The maximum zone-centre phonon frequency without LO shift is to be calculated with PET-OMat-S in UPET, one crystal at a time, until one of 13 crystals of space group R-3m that contain fluorine is found with a value of 576.3 cm⁻¹, within 7.0 cm⁻¹.

The following values of mean nearest-neighbour distance come from earlier calculations on the candidates.

| candidate | mean nearest-neighbour distance (Å) |
|---|---|
| ScOF | 2.178 |
| K4CrPtF12 | 2.146 |
| Rb4CrPtF12 | 2.176 |
| CaMnI2F2 | 2.355 |
| Cs4CrPtF12 | 2.215 |
| Cs4MnNi3F12 | 2.262 |
| Cs4Ni3HgF12 | 2.274 |
| LuOF | 2.271 |
| K4PtMoF12 | 2.208 |
| Cs2ZrNi3F12 | 2.124 |
| CaCoF6 | 1.896 |
| YOF | 2.333 |
| LaOF | 2.467 |

A guide for the search comes from earlier results for crystals of space group R-3m that contain fluorine. Within this group, a larger mean nearest-neighbour distance mostly goes with a lower maximum zone-centre phonon frequency without LO shift. Candidate 1 is Cs4MnNi3F12, giving 439.4 cm⁻¹. Since the value is too low, the next crystal should have a smaller mean nearest-neighbour distance. The choice is Cs2ZrNi3F12, at 2.124 Å, and it yields 579.2 cm⁻¹. Cs2ZrNi3F12 is the crystal sought, with a value of 579.2 cm⁻¹ against a target of 576.3 cm⁻¹, found after two runs.